## The effective electron mass of crystals of four elements and the search for a given value

The question was which of 9 crystals of four elements has an effective electron mass of 0.48 mₑ, within 0.01 mₑ. The effective electron mass had to be calculated with PBE+rVV10L in VASP for one candidate at a time. The crystal structures had been relaxed beforehand with PBE.

The table below lists the band gap of each candidate, as known from earlier calculations.

```
candidate          band gap (eV)
CsTlBrF (P4mm)              2.70
ZrHf2Pb3O9 (Cmm2)           2.19
YScGa2N4 (R3m)              0.73
TiSnPb2O6 (P4mm)            2.07
MgAlInO4 (R3m)              2.41
Sc2AlGaO6 (R3)              4.46
Zn2SiSnO6 (Cm)              1.83
CsTlIBr (P4/mmm)            2.74
NaLuSeS (I4_1md)            1.92
```

Among crystals of four elements, a larger band gap has mostly gone together with a larger effective electron mass in earlier results, and this guided the search.

I began with NaLuSeS, whose effective electron mass came out as 0.37 mₑ. This value is too low. A larger band gap was called for, so I chose CsTlIBr, at 2.74 eV, which gave 0.48 mₑ. This result, 0.48 mₑ for CsTlIBr, is within the tolerance, so the search ended after two runs.